Which of 9 films with (101) faces that contain nickel has a net spin moment per atom of 1.761 μB, within 0.060 μB? The net spin moment per atom is calculated with PBE in SIESTA, one candidate at a time. For each candidate, the density of states near the Fermi level from earlier calculations is as follows.

| candidate | crystal structure | film | DOS within 0.2 eV of the Fermi level (states/eV per atom) |
|---|---|---|---|
| MnFeNi2(101) | – | 8 Å, Mn at the surface | 0.847 |
| FeNi(101) | P4/mmm | 8.2 Å | 0.878 |
| Fe3Ni5Pt2(101) | – | 10 Å, Pt at the surface | 0.846 |
| NiPt(101) | P4/mmm | 17.4 Å | 1.528 |
| Mn2Fe3Ni5(101) | – | 10 Å, Mn at the surface | 0.751 |
| FeNi2Pt(101) | – | 8 Å, Pt at the surface | 0.916 |
| FeNi2Ru(101) | – | 8 Å, Ru at the surface | 1.070 |
| TlNi2SO(101) | – | 7 Å, O at the surface | 0.911 |
| KNi2S2(101) | I4/mmm | 11.0 Å | 0.955 |

Among films with (101) faces that contain nickel, a higher density of states near the Fermi level has mostly gone with a smaller net spin moment per atom in earlier results, and the choice follows this. First: KNi2S2(101), with a net spin moment per atom of 0.278 μB. Below the target. A lower density of states near the Fermi level is tried with Mn2Fe3Ni5(101) (0.751 states/eV per atom), which gives 1.821 μB. The match to 1.761 μB identifies this crystal as the one sought. Two runs were made in all.